A search among crystals that contain tantalum for a given formation energy

A formation energy of -2.535 eV/atom, within 0.100 eV/atom, is to be found among 13 crystals that contain tantalum. Calculations with LDA in VASP are carried out for one candidate at a time. Earlier calculations provide the volume per atom for every candidate. These values are collected in the following table.

```
candidate           volume per atom (Å³)
TaAlPb2O6 (P4/mmm)                11.904
TiTaSi2 (Cmmm)                    14.637
Ta5Mo3 (R32)                      16.773
TaAlSiGeO8 (I-4m2)                 9.888
TaNbCN (P3m1)                     10.893
TaCo2Rh (P4/mmm)                  12.243
TaNbP2 (Imm2)                     15.320
LiTa2O5 (Cmcm)                    13.388
Na2TaNbO6 (R-3)                   11.511
TiTaCu2 (P4/mmm)                  13.827
Ta3WN4 (P-3m1)                    10.331
TaVSi2 (Pmmm)                     13.854
Ta2NbRuO8 (Cmmm)                  11.273
```

Among crystals that contain tantalum, earlier results indicate that the formation energy is mostly higher where the volume per atom is larger. The candidates are selected with this in mind.

The first candidate is Ta2NbRuO8, for which a formation energy of -2.665 eV/atom is obtained.

To raise the result, a crystal with a larger volume per atom is required, and TaAlPb2O6, with 11.904 Å³, is selected. It gives -2.584 eV/atom.

The result lies within the tolerance of the target, so this is the crystal that was looked for, and the search is concluded after two runs.